# Which strain along [0001] under uniaxial stress brings CoNiSi4 (R-3m) to the wanted uniaxial stress?

This report tracks a search: we vary the strain along [0001] under uniaxial stress for CoNiSi4 (R-3m) until its uniaxial stress reaches 1.3 GPa within 0.3 GPa, calculating with PET-OMAD-S in UPET 0.3.1. At present the workflow accepts just the settings -1.5, -0.75, +0.75 and +1.5 %.

The first run, at +1.5 %, gives 3.0 GPa. The last run leaves the value too high. It is known that more stretching needs more tensile stress. Accordingly, the next run takes -0.75 %, giving -1.9 GPa.

Drawing a straight line through the last two results, we expect the target at about +0.72 %. The closest setting we can use is +0.75 %, which gives 1.5 GPa. This is within the tolerance, so the search ends.